For Ba2ZnSb2 (Ibam), the biaxial strain in the (001) plane is changed until the density comes to 5.401 g/cm³, within 0.008 g/cm³. Method: PET-MAD-S 1.6. Program: UPET. Runs are available only at -1, -0.5, 0, +0.5 and +1 %.

Run 1 at 0 % gives 5.414 g/cm³.

So far the value is too high. The search moves to +0.5 % because stretching a crystal usually lowers its density. Result: 5.376 g/cm³. Result: no setting found. The target, 5.401 g/cm³, sits between the values for the neighbouring settings 0 % and +0.5 %. 0 % is nearest with 5.414 g/cm³. A linear estimate places 5.401 g/cm³ at about +0.17 %.